# Finding the pressure that gives BaSrZrHfO6 (P2/m) a target mean nearest-neighbour distance

We determine, through calculations with MACE-MPA-0+D3(BJ) in MACE, the pressure at which the mean nearest-neighbour distance of BaSrZrHfO6 (P2/m) equals 2.2105 Å within 0.0020 Å. Because the runs could be performed only at 0, 2, 4, 6 and 8 GPa, the search for the wanted value is restricted to these settings.

We begin at 0 GPa, which yields 2.2205 Å. The value so far was too high. Because pressure usually brings the atoms closer together, the next run used 2 GPa, which gave 2.2106 Å. That is close enough to the target of 2.2105 Å, and the search is complete after two runs.